**Tuning the density of Li3TaSe3S (R3m) by share of Li replaced by Na**

Target: density of Li3TaSe3S (R3m) equal to 2.69 g/cm³, tolerance 0.04 g/cm³. Variable: share of Li replaced by Na. Method: r2SCAN. Program: the unnamed code. Runs are available only at the following settings: 0, 33.3, 66.7 and 100 %.

Starting at 0 %, the result is 3.26 g/cm³.

The initial run, at the outermost available setting, gave a value that is too high. One side of the range is left. 66.7 % is tried next and yields 2.69 g/cm³. This value lies within the tolerance around the target of 2.69 g/cm³, so the search stops here.